# The density of WMoSi4 (Cmme) as a function of biaxial strain in the (010) plane

For WMoSi4 (Cmme), the biaxial strain in the (010) plane is sought at which the density equals 7.59 g/cm³ within a tolerance of 0.03 g/cm³. The density is calculated with optB88-vdW using CP2K. Calculations are available only at -2, -1, 0, +1 and +2 %.

Initially, a run is made at 0 %. It returns 7.85 g/cm³. Stretching a crystal usually lowers its density, as is known. As the value so far is too high, the search continues with +2 %, which produces 7.59 g/cm³. The run at +2 %, giving 7.59 g/cm³, satisfies the target. The search is complete after two runs.